We look for the pressure at which PtReS4 (P2/m) has a lattice parameter c of 6.334 Å, within 0.001 Å, and run rev-vdW-DF2 calculations in VASP to find it. Runs exist only at the following settings: 0, 1, 2 and 4 GPa.

Starting at 2 GPa, the calculation gives 6.329 Å.
So far the result is too low. Because pressure usually shortens the lattice parameters, the next run uses 0 GPa and obtains 6.339 Å.
Drawing a straight line through the last two results, we expect the target at about 1.0 GPa. The run at 1 GPa, the nearest option, yields 6.335 Å.
The result is close enough to the target, and no further run is needed.